### Finding the pressure that gives Se (C2/m) a chosen lattice parameter c

Our task is to find the pressure that brings the lattice parameter c of Se (C2/m) to 5.1807 Å, within 0.0007 Å. Each trial is a calculation with PBE, run in Quantum ESPRESSO 7.5. Runs can only be made at 0, 0.5, 1 and 2 GPa.

The first run, at 0 GPa, gives 5.1939 Å. Here the result is too high. Since pressure usually shortens the lattice parameters, we can tell where to look rather than guess. The next run uses 1 GPa, and it yields 5.1871 Å.

The last two runs define a straight line. It meets the target at about 1.94 GPa, so we take the nearest setting, 2 GPa. The result is 5.1806 Å. This meets the target of 5.1807 Å within the tolerance. The search took three runs.